The target is a volume per atom of 29.75 Å³ for Ba2HfSe2S2 (I4/mmm), to within 0.08 Å³. Runs with rVV10+SOC in the unnamed code at different values of the biaxial strain in the (001) plane are used to locate it. The calculations are restricted to the following settings: -1.2, 0, +1.2 and +2.4 %.

Starting at 0 %, we obtain 29.24 Å³.
With the value too low, the choice of the next setting follows from the fact that stretching a crystal usually gives it more volume. Accordingly, +2.4 % is tried next, and it yields 30.27 Å³.
Based on a linear estimate through the last two runs, the target should lie at about +1.2 %. At +1.2 %, the nearest available setting, the result is 29.76 Å³.
The search is therefore complete after three runs.